Pressure required for a target mean nearest-neighbour distance in MnS (NiAs type)

This search determines the pressure that gives MnS (NiAs type) a mean nearest-neighbour distance of 2.31 Å within 0.01 Å. Each run is a PBE calculation in VASP 6.6.1. Only the following settings can be computed: 0, 5, 10, 15 and 20 GPa.

Starting at 10 GPa, the result is 2.35 Å.

So far the result is too high. It is known that pressure usually brings the atoms closer together. This points to 15 GPa as the next setting, and it gives 2.31 Å. The result lies close enough to the target of 2.31 Å, so no further run is needed.